### Finding a target mean nearest-neighbour distance for NbReS4 (single layer) by varying the biaxial strain in its plane

We want to find the biaxial strain in its plane at which NbReS4 (single layer) has a mean nearest-neighbour distance of 2.4193 Å, allowing 0.0008 Å either way. Each run is a calculation with PBE in GPAW. Runs are available at 0, +0.8, +1.6 and +2.4 % and at no other settings.

The first run, at +2.4 %, gives 2.4251 Å. A value that is too high can be corrected with some basic physics: stretching a crystal usually moves its atoms apart. So we move to +0.8 %. This gives 2.4148 Å. Drawing a straight line through the last two results, we expect the target near +1.50 %. We run at +1.6 %, the closest setting we can use, and get 2.4198 Å. This lies within the tolerance, so we are done.